Among 11 crystals that contain tantalum, one with a density of states near the Fermi level of 0.77 states/eV per atom (tolerance 0.02 states/eV per atom) is wanted. Candidates are calculated singly with r2SCAN in VASP. The crystal structures were relaxed beforehand with PBE. The candidates and their known mean atomic masses are listed here.

| candidate | structure | mean atomic mass (u) |
|---|---|---|
| TaCo2 | cubic Laves | 100 |
| TaSiC2 | R3m | 58 |
| Ta2Nb2MoC5 | R-3m | 70 |
| Ti4TaC5 | I4/mmm | 43 |
| Li2Ta2P3Cl3 | Amm2 | 58 |
| TaNbC2 | Pmma | 74 |
| TaSi4C5 | P3m1 | 35 |
| TaNb2VC4 | R3m | 58 |
| Ti2Ta2NbC5 | R3m | 61 |
| TaNb4N5 | R-3m | 62 |
| TaAlCo2 | P4/mmm | 81 |

For crystals that contain tantalum, earlier results link a higher mean atomic mass to a higher density of states near the Fermi level in most cases. This trend guides which candidate is tried next. The first candidate is Ti2Ta2NbC5, with a density of states near the Fermi level of 0.29 states/eV per atom. Too low. The next candidate, TaCo2, has a higher mean atomic mass of 100 u and gives 0.76 states/eV per atom. It is the crystal that was looked for, found after two runs.